Which of 12 crystals of space group C2/m reaches a maximum zone-centre phonon frequency without LO shift of 181.67 cm⁻¹ within 20.00 cm⁻¹? We answer this by calculating each candidate in turn with SevenNet-l3i5+D3(BJ) in SevenNet. The table below lists the mean nearest-neighbour distance of every candidate from earlier calculations.

| candidate | mean nearest-neighbour distance (Å) |
|---|---|
| As2Te3 | 2.753 |
| CaMgH4O4 | 1.223 |
| As2S3 | 2.347 |
| ZrHf2S6 | 2.540 |
| Na2HfZnO4 | 2.172 |
| SiI3 | 2.427 |
| SiBr3 | 2.218 |
| MgTiO3 | 1.899 |
| YSc2In2N5 | 2.270 |
| LaTaPb2O6 | 2.141 |
| YSc4N5 | 2.220 |
| YGaN2 | 2.077 |

Among crystals of space group C2/m, a larger mean nearest-neighbour distance mostly goes with a lower maximum zone-centre phonon frequency without LO shift, according to earlier results. The search uses this to pick the next candidate.

YSc4N5 comes first and gives 621.23 cm⁻¹. Since the value lies above the target, we choose a larger mean nearest-neighbour distance and calculate SiI3 (2.427 Å), which gives 513.62 cm⁻¹. Too high. The next candidate, ZrHf2S6, has a larger mean nearest-neighbour distance (2.540 Å) and yields 339.17 cm⁻¹. From a linear estimate, the target lies at a mean nearest-neighbour distance of about 2.642 Å. Among the candidates left, As2Te3 is closest with 2.753 Å, giving 184.45 cm⁻¹. This crystal meets 181.67 cm⁻¹, and the search concludes.